The aim here is to find the biaxial strain in the (0001) plane at which the band gap of Cs2In2Br3F3 (R3m) reaches 2.376 eV, within 0.005 eV. The calculations use LDA in Quantum ESPRESSO 7.5. Only the settings 0, +1.2, +2.4 and +3.6 % were available for the calculations.

The first run, at +3.6 %, gives 2.440 eV. With the first run at an extreme setting and its value too high, every remaining setting lies on one side of it. Of these, we take +1.2 % next, and it gives 2.373 eV. With this result inside the tolerance, we can stop the search. Interpolation between the runs puts the point of exactly 2.376 eV at about +1.31 %.